Crystals that contain ruthenium: search for a set maximum zone-centre phonon frequency without LO shift

Which of 13 crystals that contain ruthenium had a maximum zone-centre phonon frequency without LO shift of 550.68 cm⁻¹, to within 20.00 cm⁻¹, was determined by calculating one candidate at a time with PET-OMat-S in UPET 0.3.1.

The table below gave the known mean atomic mass of each candidate.

| candidate | mean atomic mass (u) |
|---|---|
| PtRu7 (Im-3m) | 112.8 |
| Co2Rh2Ru (I4/mmm) | 85.0 |
| Nb2Co3Ru3 (P-4m2) | 83.2 |
| HfRu2N3 (P-3m1) | 70.4 |
| Ru4GeSn (P-6) | 99.3 |
| RuMo (P4/mmm) | 98.5 |
| RuWN2 (P6_3/mmc) | 78.2 |
| YRu2Si2 (I4/mmm) | 69.4 |
| MnFeNi5Ru (Pmm2) | 63.2 |
| Ru2SiSn (P-6m2) | 87.2 |
| TaIr2RuO8 (Cmm2) | 66.2 |
| NbRuB (P-62m) | 68.3 |
| Ti2NbAlRu4 (R-3m) | 77.5 |

Earlier results for crystals that contain ruthenium had shown that those with a higher mean atomic mass mostly had a lower maximum zone-centre phonon frequency without LO shift. This guided the choice of candidates.

1. First, TaIr2RuO8 was calculated, giving 772.25 cm⁻¹.
2. This was too high, so a crystal with a higher mean atomic mass came next: Co2Rh2Ru, with 85.0 u. It gave 247.67 cm⁻¹.
3. A linear estimate from the last two results placed the target near a mean atomic mass of 74.1 u. The closest remaining candidate was Ti2NbAlRu4, at 77.5 u, which gave 299.13 cm⁻¹.
4. Since the value was below the target, the search moved to a lower mean atomic mass with NbRuB, at 68.3 u, which gave 553.51 cm⁻¹.

This was the crystal that had been looked for, and the search ended.